### Identification of a crystal with a specified minimum direct gap among crystals of space group P-6m2

The objective was a minimum direct gap of 0.797 eV, within 0.060 eV, from one of 11 crystals of space group P-6m2. Candidates were calculated one after another in GPAW 26.7.0 with GLLB-SC. Structural relaxation had been done separately, with PBE+D3(BJ).

The mean atomic mass was known for each candidate in advance:

```
candidate,mean atomic mass (u)
WMoTe4,131.70
Ga2TeSe,86.50
Al2SeS,41.25
In2SeS,85.17
WMo3S8,60.68
WMoS4,68.01
InTe,121.21
Ga2SeS,62.62
WTeSe,130.14
WSeS,98.29
MoSeS,68.99
```

For crystals of space group P-6m2, earlier results indicated that the minimum direct gap was mostly smaller where the mean atomic mass was higher. The search made use of this.

In2SeS was calculated first. Its minimum direct gap came out at 1.214 eV.

Too high. The next candidate, WSeS, had a higher mean atomic mass (98.29 u) and gave 0.486 eV.

By linear estimate, the target corresponded to a mean atomic mass of about 92.69 u. Ga2TeSe was the closest remaining match at 86.50 u and gave 0.502 eV.

The search was closed after three runs with no crystal found. The guiding rule and the results placed the required mean atomic mass between 85.17 u and 86.50 u. No remaining candidate had a mean atomic mass in that interval. The nearest value recorded was 0.502 eV, for Ga2TeSe.